Calculations with MACE-MPA-0 in MACE 0.3.16 were used to find the biaxial strain in the (001) plane that brings the density of Nb2AsP (Pc) to 7.359 g/cm³ within 0.020 g/cm³. The computed settings are restricted to -3, -1.5, 0, +1.5 and +3 %.

A first run was made at +1.5 %. It gives 7.228 g/cm³.

It is known that stretching a crystal usually lowers its density. As the value so far is too low, the next run used 0 % and yielded 7.345 g/cm³.

The deviation from the target of 7.359 g/cm³ is within the tolerance, and the search ends after two runs.